# Which share of W replaced by Nb gives W3Mo2 (Fmmm) the lattice parameter a we want?

Using MACE-MPA-0 in MACE, I look for the share of W replaced by Nb at which the lattice parameter a of W3Mo2 (Fmmm) equals 3.183 Å, within 0.001 Å. Keep in mind that the calculations cover just 0, 4.76, 8.33 and 16.67 %. Values in between were not computed.

Starting at 0 %, I obtain 3.169 Å. My first run already used a setting at one end of the range, and its value came out too low. That leaves only settings on one side, so I try 4.76 % next. It gives 3.173 Å. Drawing a straight line through the last two results, I expect the target near 16.7 %. I run the closest available setting, 16.67 %, and get 3.183 Å. This is within the tolerance of the target, so I stop here after three runs.